# Screening crystals of four elements for a target band gap

Among 12 crystals of four elements, one with a band gap of 1.67 eV, within 0.20 eV, is sought. Calculations with RPBE in Quantum ESPRESSO 7.5 are run one candidate at a time.

We start from known values of the formation energy. Earlier calculations give them for all candidates, as listed below.

```
candidate,structure,formation energy (eV/atom)
Al2Ga3InN6,P31m,-0.53
AlInB2N4,P3m1,-0.17
LaFePtSi2,I-4m2,-0.79
MgZnAl4O8,F-43m,-2.62
LaFePtSn2,I-4m2,-0.47
SrTi2PbO6,Fm-3m,-2.55
AlGaInN3,P3m1,-0.35
Al2InBN4,P-42m,-0.49
AlGaInSb3,P3m1,-0.16
YAl2InN4,P-42m,-0.75
HfTi2CN2,P3m1,-1.33
YScAl2O6,R32,-3.02
```

For crystals of four elements, earlier results link the formation energy and the band gap. A higher formation energy mostly means a smaller band gap. The choice of candidates follows this rule. We start with YScAl2O6, which gives 4.02 eV. The result is above the target. The next choice is HfTi2CN2, with a higher formation energy of −1.33 eV/atom. It gives 0.00 eV. This is under the target. Next is SrTi2PbO6, with a lower formation energy of −2.55 eV/atom. The result is 1.89 eV. The screening stops here with no hit. By the guiding rule and the data so far, the formation energy of the wanted crystal should lie between −2.55 eV/atom and −1.33 eV/atom. Among the untried candidates, none has a formation energy in this window. The closest value came from SrTi2PbO6: 1.89 eV.